It was to be determined which of 12 crystals that contain sulfur has a band gap of 2.931 eV within 0.200 eV. Candidates were calculated one after the other using GPAW at the WC level. The geometries used were obtained from a preceding relaxation with r2SCAN. The following table lists the candidates together with their known mean atomic mass.

| candidate | structure | mean atomic mass (u) |
|---|---|---|
| In2TeS | Fmmm | 97 |
| Mg3ZnS4 | C2/m | 33 |
| Hg2SeS | Cm | 128 |
| BeS | zinc blende | 21 |
| Rb2PbSeSO6 | R-3m | 53 |
| Cs2MnS2 | Ibam | 77 |
| HgS | P6_3mc | 116 |
| AlGaCdS4 | I-4 | 48 |
| MgSO4 | Cmcm | 20 |
| Pb4Te2SeS | C2/m | 149 |
| Ga2TeSeS | Cc | 76 |
| ZnPbS2 | R3m | 84 |

In earlier results for crystals that contain sulfur, candidates with a higher mean atomic mass mostly showed a smaller band gap. The search is directed accordingly. A first calculation for HgS gave 0.000 eV. Since the last result was too low, a candidate with a lower mean atomic mass was taken. For Rb2PbSeSO6 (53 u), 3.026 eV was obtained. Rb2PbSeSO6 gives 3.026 eV and thereby meets the target. The search was ended after two runs.